Ba2In2O5 (Ima2): adjusting strain along [100] under uniaxial stress to reach a given band gap

We looked for the strain along [100] under uniaxial stress that brings the band gap of Ba2In2O5 (Ima2) to 1.12 eV (tolerance 0.01 eV), calculating with WC in SIESTA 5.4.2. The crystal structures had been relaxed beforehand with PBEsol. Only -2, -1, 0, +1 and +2 % can be used as settings for the runs.

A first calculation at 0 % yields 1.03 eV.
That is too low, and one run does not show which way to go, so we tried +1 % next, which gives 0.99 eV.
A straight line through the last two runs reaches the target at about −2.2 %. The nearest available setting is −2 %, which gives 1.12 eV.
Close enough to 1.12 eV, so the search is complete.